Using PW91 in GPAW, we calculate the minimum direct gap of 9 crystals that contain gallium one at a time until one reaches 1.07 eV, within 0.07 eV. Structural relaxation had been carried out beforehand with LDA, and these structures were used without change.

Each candidate's mean atomic mass, known beforehand, appears in the table below.

\begin{tabular}{lrr}
\hline
candidate & structure & mean atomic mass (u) \\
\hline
Ga3AsP2 & P3m1 & 57.7 \\
AlGa4InN6 & Cm & 42.1 \\
AlGa2N3 & P6\_3mc & 34.7 \\
MgGa2O4 & spinel & 32.5 \\
Ga3As2P & Imm2 & 65.0 \\
GaB2PN2 & P3m1 & 25.1 \\
AlGa2P3 & P3m1 & 43.2 \\
GaIn2P3 & Imm2 & 65.4 \\
Al3Ga3Sb5P & P3m1 & 77.5 \\
\hline
\end{tabular}

Within crystals that contain gallium, earlier results link a higher mean atomic mass to a smaller minimum direct gap in most cases, which offers a guide for the search.

We begin with AlGa2P3, for which the calculation gives 2.10 eV. Being above the target, this result leads us to Ga3AsP2, which has a higher mean atomic mass of 57.7 u. The calculation returns 1.48 eV. A straight line through the last two results puts the target at a mean atomic mass of about 67.3 u. Among the remaining candidates, GaIn2P3 comes nearest, at 65.4 u, and it gives 1.07 eV. Since this result falls within the tolerance, this is the crystal that was sought, found after three runs.